The aim is the biaxial strain in the (0001) plane at which MgRh6P4 (P-6m2) has a volume per atom of 13.801 Å³ (tolerance 0.020 Å³). Runs were done with PET-MAD-S 1.6 in UPET. There are no runs outside -1, 0, +1 and +2 %, so intermediate settings cannot be checked.

First run, at 0 %: 13.744 Å³.

The last value is too low, and stretching a crystal usually gives it more volume. The next setting is therefore +1 %, with a result of 13.853 Å³.

No setting hits the target. 0 % and +1 % are neighbours and bracket 13.801 Å³, but neither result is within the tolerance. The closest is +1 %, at 13.853 Å³. Linear interpolation between the two puts the target at about +0.5 %.